Isotropic strain and the shortest interatomic distance of AlRu (CsCl type)

For AlRu (CsCl type), the isotropic strain is varied until the shortest interatomic distance reaches 2.573 Å, within 0.004 Å. Each value comes from r2SCAN in the unnamed plane-wave code. The calculations can be run at -3, -2.5, -2, -1.5, -1, -0.5 and 0 % and at no other settings.

We start at -2.5 % and obtain 2.519 Å.

So far the result is too low. It is known that stretching the lattice lengthens the bonds, so -1.5 % is the next setting to try. It gives 2.545 Å.

A straight line through the two latest runs hits the target near -0.42 %, so the next run is at -0.5 %. It gives 2.571 Å.

The result lies within the tolerance, and the search ends after three runs.